### Selection of a crystal with a given minimum direct gap from crystals that contain arsenic

The question is which of 15 crystals that contain arsenic has a minimum direct gap equal to 2.122 eV to within 0.070 eV. Candidates are calculated one after another with PBE, using GPAW 26.7.0. The mean atomic mass of each candidate is already known and is listed below.

| candidate | structure | mean atomic mass (u) |
|---|---|---|
| KNaGeAs2 | Ima2 | 57 |
| Al2InAsP2 | Imm2 | 51 |
| KAs4IO6 | P6/mmm | 47 |
| AlIn4AsP4 | Cm | 69 |
| SiSbAsO7 | P6_3 | 34 |
| Cs4Sb3As3 | Cm | 112 |
| Al4AsP3 | Amm2 | 34 |
| AlGa4As5 | I-4 | 68 |
| Al3B3Bi2SbAs3 | Cm | 73 |
| Co2PbAs2H2O10 | C2/m | 37 |
| Sb2As2Te3S3 | C2/m | 87 |
| B2SbAs | P3m1 | 55 |
| SbAs3Te5Se | Cm | 106 |
| InHgAsS3 | Cc | 81 |
| Ga3As2P | Imm2 | 65 |

Selection rule, valid for crystals that contain arsenic: a higher mean atomic mass mostly indicates a smaller minimum direct gap, according to earlier results.

The search begins with InHgAsS3, which gives 0.896 eV. The value is too low. Co2PbAs2H2O10, with its lower mean atomic mass of 37 u, is calculated next and yields 0.476 eV. The result for Co2PbAs2H2O10 moved away from the target, contrary to the rule of thumb. Mean atomic mass therefore does not determine the outcome alone. The search continues. Since the value falls short of the target, the search moves to a lower mean atomic mass. SiSbAsO7, at 34 u, gives 2.153 eV. The value lies within the tolerance around the target of 2.122 eV, so this crystal is the one sought.